We want the share of Mg replaced by Cd at which MgTe (R3m) has a lattice parameter b of 4.6261 Å. A tolerance of 0.0050 Å is allowed. The runs use MACE-MPA-0 in MACE. Runs are possible only at 0, 16.7, 66.7, 83.3 and 100 %.

First run: 0 %. Result: 4.5977 Å. As the first run was made at an end of the range and fell short, there is just one direction left to explore. Trying 16.7 % gives 4.6255 Å. That is close enough to 4.6261 Å. We stop here.